Let us find the biaxial strain in the (100) plane at which Zn4Cd4Te7S (Cm) reaches a strain normal to the plane of 1.64 %, to within 0.20 %. We try settings one at a time, calculating each with the unnamed plane-wave code at the PBE level. Keep in mind that results can be obtained for -2, -1, +1 and +2 % only, so those are the settings we can check.

The first run, at +1 %, gives -1.03 %. With the result too low, we use a piece of physics: a crystal that is stretched in a plane usually gets thinner across it. That puts the next setting at -2 %, and the calculation gives 2.07 %. Since the target falls between the runs at -2 % and +1 %, the next setting is -1 %, in between. The result is 1.03 %. Here the search runs out of settings. Between the neighbours -2 % and -1 % the result passes through 1.64 %, but neither lands within the tolerance. We report -2 % as the closest, with 2.07 %, and note that a straight line between the two results meets the target at about -1.6 %.